## On the biaxial strain in the (0001) plane at which Ga4SeS3 (P3m1) attains a set mean nearest-neighbour distance

At which biaxial strain in the (0001) plane does the mean nearest-neighbour distance of Ga4SeS3 (P3m1) come to 2.349 Å, within 0.001 Å? Calculations with LDA, run in GPAW, are used to answer this. Calculations are possible at -2.4, -1.6, -0.8 and 0 % and at no other setting.

The first run is made at 0 %. Result: 2.356 Å. So far the result is too high. It is known that stretching a crystal usually moves its atoms apart. The next setting was therefore -1.6 %, which gave 2.341 Å.

A straight line through the two latest results meets the target at about -0.75 %. The setting -0.8 % is taken as nearest and gives 2.349 Å. This result lies within the tolerance, so no further runs are needed. Total: three runs.